Which of these 13 crystals of three elements has a formation energy of −2.810 eV/atom? We accept anything within 0.100 eV/atom and check candidates one by one with PBEsol calculations in the unnamed code. We start from what earlier calculations tell us about the mean nearest-neighbour distance of each candidate:

| candidate | mean nearest-neighbour distance (Å) |
|---|---|
| CaTiF6 (Fm-3m) | 1.9158 |
| HfMoSi (Fmmm) | 2.6001 |
| LiInTe2 (I-42d) | 2.7445 |
| LiTaO3 (R-3c) | 1.9709 |
| Ti3AlRu2 (P4/mmm) | 2.6399 |
| WMo5N6 (C2/m) | 2.1530 |
| BeCd2Se3 (P3m1) | 2.4258 |
| MgGeBi2 (I-42d) | 2.7750 |
| SrRuO3 (cubic perovskite) | 2.1161 |
| InCu2Sn (P-6m2) | 2.5844 |
| Fe2Co3Ni3 (Pmmm) | 2.4507 |
| ZrNiGe2 (P4/nmm) | 2.5521 |
| Ti5AlSb2 (I4/mcm) | 2.6894 |

Earlier results for crystals of three elements show that those with a larger mean nearest-neighbour distance mostly have a higher formation energy, and we use this to guide the choice. First up is Ti3AlRu2, with a formation energy of −0.602 eV/atom. The result exceeds the target, so a smaller mean nearest-neighbour distance is needed. SrRuO3 has 2.1161 Å and gives −1.846 eV/atom. Too high. CaTiF6, whose mean nearest-neighbour distance is 1.9158 Å, is smaller in mean nearest-neighbour distance and gives −3.661 eV/atom. The linear estimate from the last two results is a mean nearest-neighbour distance of about 2.0097 Å. We take LiTaO3 (1.9709 Å), the closest one left, and get −2.750 eV/atom. That matches the target of −2.810 eV/atom, and we can stop after four runs.